For Si2GeC (P3m1), the pressure is varied until the Fermi velocity is within 0.04 ×10⁵ m/s of 5.92 ×10⁵ m/s. All runs use PBEsol in Quantum ESPRESSO 7.5. The permitted settings are 0, 2, 4 and 6 GPa. No other values can be requested.

A first calculation at 4 GPa gives 6.24 ×10⁵ m/s. This is too high. A single run does not show which direction lowers the value, so a second run is made at 6 GPa. It gives 6.46 ×10⁵ m/s. A straight line through the last two runs reaches the target at about 1.1 GPa. The nearest available setting is 2 GPa, which gives 5.92 ×10⁵ m/s. This value meets the target within the tolerance, and the search is finished after three runs.